The question was at which strain along [111] under uniaxial stress the minimum direct gap of Si (diamond) reached 2.77 eV, within 0.02 eV. We answered it with r2SCAN calculations in VASP. We could run the calculations at -3, -2, -1 and 0 % and at no other settings.

At −1 %, the first run gave 2.64 eV.

The result fell short. We needed a second point, so we ran at 0 %. The value was 2.76 eV.

This lay within the tolerance of the target, so we stopped.